The question is at which biaxial strain in the (111) plane the mean nearest-neighbour distance of Li3TlTe3 (Pm-3m) reaches 3.0289 Å, within 0.0006 Å. I answered it with MACE-MPA-0 calculations in MACE 0.3.16. Settings other than -0.5, 0, +0.5 and +1 % cannot be run.

Run one, at 0 %: 3.0326 Å.

The value so far is too high. Since stretching a crystal usually moves its atoms apart, the next run was −0.5 %, which gave 3.0287 Å. This lies within the tolerance of the target, which ends the search.